### Finding a crystal with a wanted formation energy among crystals that contain gallium

Using the unnamed code with PBEsol, the formation energy is calculated for one candidate at a time, to find which of 16 crystals that contain gallium has a value of -0.268 eV/atom, within 0.050 eV/atom.

Earlier calculations give the volume per atom for every candidate, as shown in the following table.

```
candidate       structure  volume per atom (Å³)
ZnGa2SiO6          P4/mmm                   9.9
GaInAg2TeSe3           P1                  27.1
Ga8In2Sb5As5           Cm                  26.7
AlGaRu2           Heusler                  13.3
AlGa3InSb5            R3m                  29.9
EuAlGa2Pt            Imm2                  19.2
LiGa2CuTe4          I-42m                  27.7
AlGaAg2S4            Ama2                  21.0
Al3GaAs2P2             Pm                  21.6
AlGa2InAs4           P3m1                  24.0
AlGa4P2N3             R3m                  14.4
Ga2In2Sb3As          Pmm2                  29.9
YSc8Ga2InN12         C2/m                  11.3
AlGa2InBiSbAs2         Pm                  27.7
Ba2GaSbO6          P4/mmm                  13.2
Al2Ga4Sb3N3            Pm                  18.7
```

The choice of candidates was guided by a trend seen in earlier results for crystals that contain gallium: those with a larger volume per atom mostly have a higher formation energy.

The search starts with AlGa3InSb5, which gives -0.093 eV/atom.

This is too high, so the next candidate has a smaller volume per atom: AlGa2InBiSbAs2, with 27.7 Å³. It gives -0.133 eV/atom.

A straight line through the two latest results points to a volume per atom near 20.3 Å³. The remaining candidate closest to this is AlGaAg2S4 (21.0 Å³). The calculation yields -0.561 eV/atom.

The last two results give a straight line. The target lies at a volume per atom of about 25.6 Å³. Of the candidates left, Ga8In2Sb5As5 is closest (26.7 Å³). It gives -0.168 eV/atom.

A linear estimate points to a volume per atom of about 25.2 Å³. Among the remaining crystals, AlGa2InAs4 is closest (24.0 Å³). For it, -0.286 eV/atom is found.

This is within the tolerance of the target, so this crystal is the one that was looked for.